## Searching crystals that contain silicon for a target minimum direct gap

The target is a minimum direct gap of 2.1 eV, with a tolerance of 0.2 eV. We compute candidates from 11 crystals that contain silicon one after the other, using HSE06@PBE in GPAW 26.7.0. We take the crystal structures as relaxed with PBEsol and do not relax them again.

For each candidate we already know the mean atomic mass, given below:

```
candidate          mean atomic mass (u)
Si3Ge2SnN8 (C2/m)                 32.88
Si3Ge2SnN8 (C2)                   32.88
Zr3Si3N8 (R-3m)                   33.57
MgSiN2 (R3m)                      20.10
BaGa2Si2O8 (P-3)                  35.46
Mg2SiGeO6 (Cc)                    24.53
Si2Sn (P3m1)                      58.29
Si5Ge (I-4m2)                     35.51
SiSn (P-6m2)                      73.40
ZnCdSi2O6 (C2/c)                  33.00
Zn4SiSnO8 (C2/m)                  38.31
```

Among crystals that contain silicon, a higher mean atomic mass has mostly gone together with a smaller minimum direct gap in earlier results, and the search makes use of this.

1. The first candidate is Mg2SiGeO6, and its minimum direct gap comes out as 5.4 eV.
2. Since the result is too high, we go to a higher mean atomic mass: Si2Sn, at 58.29 u, gives 0.7 eV.
3. This is too low, so we take a crystal with a lower mean atomic mass next: Zn4SiSnO8, whose mean atomic mass is 38.31 u. It gives 3.3 eV.

We end the search after three runs with no crystal found. Applied to the values obtained, the rule that guides the search requires a mean atomic mass between 38.31 u and 58.29 u. All untried candidates lie outside this window. The closest value is Zn4SiSnO8's, 3.3 eV.